For TaNb2Ru9 (P-3m1), the density is to reach 12.13 g/cm³, within 0.02 g/cm³. The biaxial strain in the (10-10) plane needed for this is found with PET-OMat-S calculations in UPET. The calculations cover only the settings -2.4, -1.6, -0.8 and 0 %.

Starting at -2.4 %, the value is 12.25 g/cm³. The next run uses -1.6 % and gives 12.14 g/cm³. This choice follows from the last result, which was too high, and from the fact that stretching a crystal usually lowers its density. The result is close enough to the target. The search took two runs.